Using PBEsol in SIESTA, we calculate the elastic constant C11 of 8 crystals that contain silicon one by one until a value of 357.59 GPa, within 10.00 GPa, is found. The following table lists the volume per atom of the candidates, taken from earlier calculations.

```
candidate         volume per atom (Å³)
BaMgSi (P4/nmm)                 27.578
SiGe2Pb (P-4m2)                 26.390
NiSi2 (fluorite)                13.159
Ca3SiO (Pm-3m)                  20.279
MgSiAs2 (I-42d)                 23.783
RhSi (P2_13)                    12.863
Ge2SiN4 (spinel)                 9.602
Si3Sn (P-4m2)                   23.493
```

The choice of candidates follows a trend from earlier results for crystals that contain silicon: a larger volume per atom mostly comes with a lower elastic constant C11.

The first candidate is Ca3SiO, with a calculated elastic constant C11 of 141.94 GPa. Being below the target, the result calls for a smaller volume per atom. The next candidate, Ge2SiN4 at 9.602 Å³, gives 423.32 GPa. A straight line through the last two results puts the target at a volume per atom of about 12.096 Å³. Of the remaining candidates, RhSi comes nearest (12.863 Å³), and it gives 359.24 GPa. With a result matching 357.59 GPa, this crystal is the one sought, identified after three runs.